# Searching crystals of space group P4/mmm for a given formation energy

Here's the question. We have 10 crystals of space group P4/mmm. Which one has a formation energy of −3.1082 eV/atom, within 0.1000 eV/atom? We calculate the formation energy with PBEsol in the unnamed plane-wave code, one candidate at a time. We don't have to calculate the mean atomic mass. It's already known for every candidate:

```
candidate   mean atomic mass (u)
AlMo3                       78.7
ZrTiO4                      33.8
SrMgO2                      36.0
CoNiPt6                    161.0
LuAlBi2O6                   71.6
GaInN2                      53.1
Ba3ZrTi2O9                  49.5
CoW                        121.4
ZrWC2                       74.8
TiTa4Mo5                   125.1
```

Here is a useful trend. Among crystals of space group P4/mmm, when the mean atomic mass is higher, the formation energy is mostly higher too. Earlier results show this. We follow it.

For ZrWC2, the formation energy is −0.3849 eV/atom. That's our starting point.

That's above the target. We go for a lower mean atomic mass: ZrTiO4, with 33.8 u. Result: −3.1343 eV/atom.

That is close enough to −3.1082 eV/atom. We are done after two runs.